**Matching a required density of states near the Fermi level within a set of crystals that contain tungsten**

Aim: among 15 crystals that contain tungsten, find one with a density of states near the Fermi level of 0.666 states/eV per atom (tolerance 0.020 states/eV per atom). Each candidate is calculated in turn with PBEsol, using FLEUR. Before these runs the structures were relaxed with a different method, r2SCAN.

The table gives the mean atomic mass of every candidate, already known before the search.

| candidate | mean atomic mass (u) |
|---|---|
| Al5W (R32) | 53.1 |
| Ti3WC4 (I4/mmm) | 46.9 |
| TiCuRuW (P4mm) | 99.1 |
| WMoSb2P2 (Cm) | 97.5 |
| Al2FeCo4W (R-3m) | 66.2 |
| NbW2Mo (Pm) | 139.1 |
| W2B (I4/mcm) | 126.2 |
| TaW2N3 (R32) | 98.4 |
| TaWAs2 (Pmm2) | 128.7 |
| NbWMo (P3m1) | 124.2 |
| WSb2 (I4/mcm) | 142.5 |
| W3Mo5 (Cmm2) | 128.9 |
| CoPdPtW (Pmmm) | 136.1 |
| CaWO3 (cubic perovskite) | 54.4 |
| W2Mo (Fmmm) | 154.5 |

Within crystals that contain tungsten, earlier results suggest that a higher mean atomic mass mostly means a higher density of states near the Fermi level. Candidates picked with that in mind.

The first crystal calculated is Al5W, giving 0.260 states/eV per atom.

Too low, so next a crystal with a higher mean atomic mass: TiCuRuW (mean atomic mass 99.1 u), which gives 0.469 states/eV per atom.

From a linear estimate the target should lie at a mean atomic mass of about 142.5 u. The nearest candidate still untried is WSb2, at 142.5 u, which gives 0.676 states/eV per atom.

Match found: this is the crystal that was looked for. Search closed.